### Using thickness of a film with (11-20) faces to adjust the electron affinity of GaAlN2 (R3m)

The goal is an electron affinity of 4.241 eV for GaAlN2 (R3m), with a tolerance of 0.020 eV. We vary the thickness of a film with (11-20) faces and calculate each case with LDA in CP2K 2026.2. A different method, r2SCAN, was used to relax the structures first. Only a fixed set of settings can be run: 4.7, 6.3, 7.8 and 9.4 Å.

A first calculation at 9.4 Å gives 3.869 eV. The opening run, at one extreme of the settings, fell short of the target. Because of this, only settings on one side are left. We try 6.3 Å next and obtain 3.964 eV. Still short of the target, we push on in the same direction. At 4.7 Å the value is 4.238 eV. This meets the target of 4.241 eV within the tolerance. The search took three runs.

All runs mentioned above are shown in the table below. Their order follows the order of the work.

```
thickness (Å)  electron affinity (eV)
9.4                             3.869
6.3                             3.964
4.7                             4.238
```